**The strain along [001] under uniaxial stress at which Mg2PN3 (Cmc2_1) reaches a chosen median optical transition energy**

Problem: find the strain along [001] under uniaxial stress for which the median optical transition energy of Mg2PN3 (Cmc2_1) is 8.80 eV, within 0.01 eV. Method: calculations with PBEsol, carried out in VASP 6.6.1. Runs are possible at -0.75, 0, +0.75 and +1.5 % and at no other setting.

A first run is made at +1.5 %, and it gives 8.73 eV. Next comes +0.75 %, which gives 8.76 eV. It is chosen because the first run, made at the extreme setting, gave a value that was too low, so only settings on the opposite side are left to try. A straight line through the last two runs reaches the target at about −0.25 %. The nearest available setting is 0 %, which gives 8.80 eV. This is within the tolerance of the target, so the search ends here.